# Target band gap among films that contain nitrogen

Which of 13 films that contain nitrogen has a band gap of 1.0 eV, to within 0.1 eV? Calculations with PW91 in SIESTA, one candidate at a time, answer this. The table below lists the mean nearest-neighbour distance for each candidate, taken from earlier calculations.

| candidate | crystal structure | film | mean nearest-neighbour distance (Å) |
|---|---|---|---|
| GaN(001) | – | 8 Å, Ga at the surface | 2.112 |
| In2PN(11-20) | P3m1 | 5.8 Å | 2.258 |
| Al2Ga5In3N10(11-20) | – | 8 Å, Al at the surface | 1.934 |
| TiGaN2(001) | – | 8 Å, Ti at the surface | 2.112 |
| HfTiN(100) | Pmn2_1 | 7.9 Å | 2.069 |
| Ti2CN(110) | P4/mmm | 8.5 Å | 2.083 |
| LaCuNCl(11-20) | R3m | 8.0 Å | 2.022 |
| LaVN2F2(110) | Imma | 5.3 Å | 1.889 |
| Al2PN(11-20) | R3m | 5.2 Å | 1.993 |
| Li2SnN2(10-11) | P-3m1 | 5.1 Å | 2.154 |
| Zr2CN(11-20) | R-3m | 8.2 Å | 2.223 |
| GaInN2(11-20) | – | 8 Å, In at the surface | 1.986 |
| In2BiN(110) | – | 10 Å, N at the surface | 2.329 |

Previous results for films that contain nitrogen point to a trend: a larger mean nearest-neighbour distance mostly comes with a smaller band gap. The search follows this trend.

For In2PN(11-20), the first candidate, the calculated band gap is 0.6 eV.

The value falls short of the target, which points to a smaller mean nearest-neighbour distance. The next candidate is Li2SnN2(10-11), with 2.154 Å, giving 1.0 eV.

That matches the target of 1.0 eV, and the search stops after two runs.